I looked for a crystal among 14 crystals of space group I-4m2 that contain silicon whose maximum zone-centre phonon frequency without LO shift is 483.74 cm⁻¹, allowing 20.00 cm⁻¹ either way, using SevenNet-l3i5 in SevenNet 0.13.0 on one candidate at a time.

Earlier calculations give the following volume per atom for the candidates:

```json
[
  {"candidate": "HfTaNiSi2", "volume per atom (Å³)": 15.84},
  {"candidate": "LaTaSi2O8", "volume per atom (Å³)": 12.03},
  {"candidate": "Si9Sn", "volume per atom (Å³)": 21.78},
  {"candidate": "HfVNiSi2", "volume per atom (Å³)": 14.50},
  {"candidate": "ZrSi2SnO8", "volume per atom (Å³)": 11.18},
  {"candidate": "YTaSi2O8", "volume per atom (Å³)": 11.32},
  {"candidate": "HfTiNiSi2", "volume per atom (Å³)": 15.12},
  {"candidate": "Si3GeSn2", "volume per atom (Å³)": 25.85},
  {"candidate": "Si2Sn3C", "volume per atom (Å³)": 23.36},
  {"candidate": "Ag2PdSiO4", "volume per atom (Å³)": 12.16},
  {"candidate": "VInSi2O8", "volume per atom (Å³)": 10.50},
  {"candidate": "TaAlSi2O8", "volume per atom (Å³)": 10.00},
  {"candidate": "ZrHfNiSi2", "volume per atom (Å³)": 16.86},
  {"candidate": "NbAlSiGeO8", "volume per atom (Å³)": 10.50}
]
```

Earlier results for crystals of space group I-4m2 that contain silicon show that those with a larger volume per atom mostly have a lower maximum zone-centre phonon frequency without LO shift. I use this to guide the choice. Starting with Si3GeSn2, I obtain a maximum zone-centre phonon frequency without LO shift of 324.77 cm⁻¹. The result is too low. Next is Si2Sn3C, whose volume per atom is smaller at 23.36 Å³, and it gives 426.62 cm⁻¹. The last two results define a straight line that reaches the target at a volume per atom of about 21.96 Å³. Of the candidates not yet calculated, Si9Sn (21.78 Å³) is closest, and its result is 444.09 cm⁻¹. Going by a straight line through the last two results, the target lies near a volume per atom of 18.19 Å³. The closest remaining candidate is ZrHfNiSi2, at 16.86 Å³, which gives 494.08 cm⁻¹. The result for ZrHfNiSi2 is 494.08 cm⁻¹, which meets the target. In total I made four runs.